### CrAgSeS (R3m): setting the lattice parameter a with the pressure

We want to find the pressure at which CrAgSeS (R3m) has a lattice parameter a of 3.54 Å, give or take 0.01 Å. To find it, we run PBE calculations in VASP. The available settings are limited to 0, 1.5, 3 and 6 GPa.

Starting at 0 GPa, the result is 3.65 Å. Our current value is too high, and pressure usually shortens the lattice parameters. The search therefore moves to 1.5 GPa, which gives 3.62 Å. A straight line through the last two runs reaches the target at about 5.5 GPa. The nearest setting available is 6 GPa, which gives 3.54 Å. The result falls within the tolerance, so the search is finished after three runs.